To identify a crystal with an effective hole mass of 1.69 mₑ (tolerance 0.08 mₑ) among 13 crystals of space group Imm2, PBEsol calculations were run in Quantum ESPRESSO for one candidate at a time.

The band gap of each candidate, known from earlier calculations, is listed below.

```
candidate     band gap (eV)
Ti2SiGeO8              1.41
ZnCd2Te2Se             0.51
ZrHfTi2O8              2.37
TiSi2GeO8              1.78
SiGe2SnO8              1.71
Al3In2As4P             0.98
Al2Ga3Sb5              0.49
HfTiSi2O8              1.85
MgAl2Ga2CdO8           2.79
Al3GaInAs5             0.88
GaIn2P3                0.79
AlGa2In2P5             1.20
Cd7Se6S                0.48
```

The choice was guided by earlier results for crystals of space group Imm2, in which a larger band gap mostly went with a larger effective hole mass.

A first calculation for Al2Ga3Sb5 yielded an effective hole mass of 0.08 mₑ. The value was below the target. A crystal with a larger band gap, TiSi2GeO8 at 1.78 eV, was calculated next and yielded 1.44 mₑ. Fitting a straight line to the last two points gave a band gap of roughly 2.02 eV for the target. The candidate nearest to this, HfTiSi2O8 (1.85 eV), gave 1.65 mₑ. This matched the target of 1.69 mₑ within the tolerance, so this crystal was the one being looked for.